The question is which biaxial strain in the (100) plane gives La4LuYO9 (Cm) a mean nearest-neighbour distance of 2.290 Å, allowing 0.001 Å. It is settled by PBEsol calculations in VASP. The data cover the settings -0.5, 0, +0.5 and +1 % and no others.

At 0 %, the starting point, the result is 2.296 Å.

Too high, and with only one point the trend is unknown. A run at -0.5 % gives 2.298 Å.

Going the other way, to +1 %, gives 2.290 Å.

With that, the result lies within the tolerance, and the search stops after three runs.